Matching a wanted band gap among crystals of space group P1 that contain phosphorus

The search covers 12 crystals of space group P1 that contain phosphorus. The goal is a band gap of 1.06 eV, within 0.05 eV. One by one, candidates get an r2SCAN calculation in VASP 6.6.1. Earlier calculations give the formation energy of each candidate. The table lists them.

\begin{tabular}{lr}
\hline
candidate & formation energy (eV/atom) \\
\hline
Al4Ga2SbAs3P2 & -0.530 \\
Al5Ga3P4N4 & -0.722 \\
Al5Ga2InAs2P6 & -0.603 \\
Al2In2As3P & -0.506 \\
Al2Ga4AsP5 & -0.568 \\
Be2SiGeAs3P & -0.301 \\
Al3InP2O10 & -2.734 \\
Hg2GeSnBi3P & 0.127 \\
Si5Ge7P16 & 0.073 \\
Al5InSbAs3P2 & -0.538 \\
Al6GaBP8 & -0.598 \\
Al2GaSbAsP & -0.464 \\
\hline
\end{tabular}

Earlier results for crystals of space group P1 that contain phosphorus show a pattern. Those with a higher formation energy mostly have a smaller band gap. This guides the choice of the next candidate.

First up is Al2Ga4AsP5, with a band gap of 1.83 eV.

That is too high. So the next crystal should have a higher formation energy. We pick Si5Ge7P16, with 0.073 eV/atom. It gives 0.53 eV.

A linear estimate points to a formation energy near −0.188 eV/atom. The nearest remaining candidate is Be2SiGeAs3P, with −0.301 eV/atom. Its result is 0.90 eV.

A linear estimate puts the ideal formation energy at about −0.463 eV/atom. Among those left, Al2GaSbAsP is nearest with −0.464 eV/atom. It gives 1.46 eV.

The search has not found the crystal it was after. Its formation energy should be between −0.464 eV/atom and −0.301 eV/atom, judging by the results so far and by the rule that steered the search. None of the candidates not yet tried lies there. The nearest result was for Be2SiGeAs3P, at 0.90 eV.